Among 14 crystals of space group I4/mmm, I want the one whose longitudinal speed of sound comes to 8.13 km/s within 0.20 km/s. The longitudinal speed of sound is calculated with PBE in CP2K, candidate by candidate. I already have the mean atomic mass for each of them:

| candidate | mean atomic mass (u) |
|---|---|
| Zr2N2O | 45.3 |
| SrIn2Si2 | 74.7 |
| TaSi2 | 79.0 |
| Sc3In2N5 | 43.5 |
| NbRe2 | 155.1 |
| SnPb4Te5 | 158.6 |
| TiW2 | 138.5 |
| TiAl3 | 32.2 |
| NbMo2 | 94.9 |
| NbW2 | 153.5 |
| SrGa2Pd2 | 88.0 |
| Al2Ru | 51.7 |
| TaRe2 | 184.5 |
| Al2Fe | 36.6 |

In earlier results for crystals of space group I4/mmm, mean atomic masses and longitudinal speeds of sound mostly move in opposite directions, a higher mean atomic mass with a lower longitudinal speed of sound. That guides which candidate I try. Run 1 is NbRe2, giving 5.35 km/s. Below target, so I go to SrIn2Si2, with a lower mean atomic mass of 74.7 u, and get 3.59 km/s. For SrIn2Si2 the value went the wrong way despite its mean atomic mass, so the rule of thumb does not hold every time. The search continues. Since the value is too low, I pick TiAl3, whose mean atomic mass is lower at 32.2 u. Result: 8.11 km/s. That is the one. I stop here.